### Selection of a crystal by maximum gap near the Fermi level from zinc-doped crystals

Among 10 zinc-doped crystals, a crystal with a maximum gap near the Fermi level of 2.4 eV, within 0.1 eV, was sought by calculating the maximum gap near the Fermi level of one candidate after another with r2SCAN in VASP 6.6.1. For each candidate, the change in volume per atom had already been calculated. These values are as follows.

| candidate | crystal structure | defect | change in volume (%) |
|---|---|---|---|
| Li3BN2 | P4_2/mnm | Zn-doped, cell of 24 atoms | 7.383 |
| Al3BAs4 | R3m | Zn-doped, cell of 32 atoms | −0.434 |
| ScAlO3 | R32 | Zn-doped, cell of 40 atoms | 1.345 |
| CdHgS2 | P-4m2 | Zn-doped, cell of 32 atoms | −1.716 |
| Ga2CdSe4 | I-4 | Zn-doped, cell of 35 atoms | −0.477 |
| Al3InSb3As | R3m | Zn-doped, cell of 32 atoms | −1.785 |
| Cs3P2Cl9 | P-3m1 | Zn-doped, cell of 28 atoms | 0.043 |
| AlGaAg2Te4 | I-4 | Zn-doped, cell of 32 atoms | −0.415 |
| SiC | wurtzite | Zn-doped, cell of 36 atoms | 1.255 |
| GaIn3P4 | P-43m | Zn-doped, cell of 32 atoms | −0.181 |

In earlier results for zinc-doped crystals, the change in volume per atom and the maximum gap near the Fermi level mostly rise together, and this relation guided which candidate came next. The first candidate is Zn-doped Ga2CdSe4, whose maximum gap near the Fermi level comes out as 1.9 eV. This is too low, so a crystal with a larger change in volume per atom is taken next: Zn-doped Cs3P2Cl9, with a change in volume per atom of 0.043 %. It gives 2.5 eV. Its result meets the target of 2.4 eV within the tolerance, which identifies it as the crystal sought.